The biaxial strain in the (100) plane required for Ba2VSbO6 (P4/mmm) to have a volume per atom of 13.285 Å³, within a tolerance of 0.030 Å³, is found through a series of PBE calculations in the unnamed plane-wave code. Runs can be carried out at -3, -2, -1 and 0 %, and at no other setting.

Starting at 0 %, the calculation returns 13.806 Å³. It is known that stretching a crystal usually gives it more volume. As the result so far is too high, the search moves to -2 %, where the value is 13.455 Å³. A linear estimate from the last two results places the target near -3.0 %. The closest setting available, -3 %, yields 13.287 Å³. This satisfies the tolerance, which concludes the search.